This section determines the biaxial strain in the (001) plane that brings the volume per atom of Si2GeO6 (C2) to 12.220 Å³ within 0.060 Å³. The calculations use PBEsol in Quantum ESPRESSO 7.5. The setting must come from the list -4.5, -3, -1.5 and 0 %, as these are the only values at which a run is possible.

The first run, at 0 %, gives 13.037 Å³. The value so far is too high. Since stretching a crystal usually gives it more volume, the next run moves to −3 %, which gives 12.402 Å³. A straight line through the two latest runs meets the target near −3.9 %. The closest setting on offer is −4.5 %. It returns 12.091 Å³. Both −4.5 % and −3 %, two adjacent settings, miss the tolerance, although their results enclose the target 12.220 Å³. The best available choice is −4.5 %, with 12.091 Å³. Linear interpolation between the two results gives about −3.9 % as the point where the target lies.